The question addressed was at what share of In replaced by Ga the density of LaInPt (P-62m) would be 10.397 g/cm³, with a tolerance of 0.010 g/cm³. It was answered by a series of PET-MAD-S 1.6 calculations in UPET 0.3.1. The calculations were restricted to 0, 33.3, 66.7 and 100 %, and no other settings were available.

A first calculation was carried out at 33.3 % and gave 10.336 g/cm³.

Being too low, the result called for a second run, since one run alone did not indicate the direction. At 0 %, the value was 10.397 g/cm³. The value was within the tolerance, so the search concluded after two runs.